## A search of point defects in crystals that contain platinum for a specified change in volume per atom

The task was to identify which of 9 point defects in crystals that contain platinum has a change in volume per atom of -1.81 % within 0.20 %. The change in volume per atom was computed successively for individual candidates with rVV10 in the unnamed code.

Values of the distance to the site's neighbours from earlier calculations are collected for all candidates in the following table.

```
candidate,crystal structure,defect,mean distance to neighbours (Å)
Pt3Se2S4,P-3m1,16.7% Bi,2.86
Hf2PtS6,P-3m1,"I-doped, cell of 36 atoms",2.97
Pt3SnSe4S4,P2/m,25% Cl,2.72
Zr3PtTe4S4,Pm,"As-doped, cell of 24 atoms",2.68
PtMoTe4,P-6m2,"Sc-doped, cell of 24 atoms",2.89
PtSe2,CdI2 type,"B-doped, cell of 27 atoms",2.40
TiNb2PtS8,P3m1,"Hf-doped, cell of 48 atoms",2.55
PdPt5Se12,C2/m,"As-doped, cell of 36 atoms",2.53
Pt2Sn3S10,C2/m,"Cl-doped, cell of 45 atoms",2.80
```

Earlier results establish a tendency within point defects in crystals that contain platinum: those with a larger distance to the site's neighbours mostly have a larger change in volume per atom. The candidates were chosen with this in mind. The first candidate, As-doped PdPt5Se12, gives a change in volume per atom of -0.72 %. To lower the result, we selected a crystal with a smaller distance to the site's neighbours: B-doped PtSe2, at 2.40 Å. Its calculation yields -1.94 %. The result lies within the tolerance, and this crystal is therefore the one sought.